# The biaxial strain in the (010) plane at which ZnHgS2 (Cm) reaches a target density

At which biaxial strain in the (010) plane does the density of ZnHgS2 (Cm) come to 6.245 g/cm³, within 0.007 g/cm³? Calculations with PBEsol+D3(BJ), run in SIESTA 5.4.2, are used to find out. Runs can be carried out at -1.5, -0.75, 0, +0.75 and +1.5 %, and nowhere in between.

A first run at 0 % yields 6.275 g/cm³.

At this stage the result is too high. It is known that stretching a crystal usually lowers its density, so the search moved to +1.5 %, which gave 6.205 g/cm³.

The last two runs, joined by a straight line, reach the target at approximately +0.64 %. The next run is therefore at +0.75 %, which gives 6.240 g/cm³.

The result is within the tolerance, and no further runs are needed.